The question is which thickness of a film with (10-10) faces gives TaSiC2 (P6_3mc) a surface energy of 1.898 J/m², allowing 0.009 J/m². It is settled by PBEsol calculations in GPAW. Calculations are available only at the following settings: 5.5, 8.3, 11.1 and 13.9 Å.

Starting at 8.3 Å yields 1.836 J/m².
Too low, and with only one point the trend is unknown. A run at 5.5 Å gives 1.896 J/m².
The search is complete after two runs, since the result lies within the tolerance.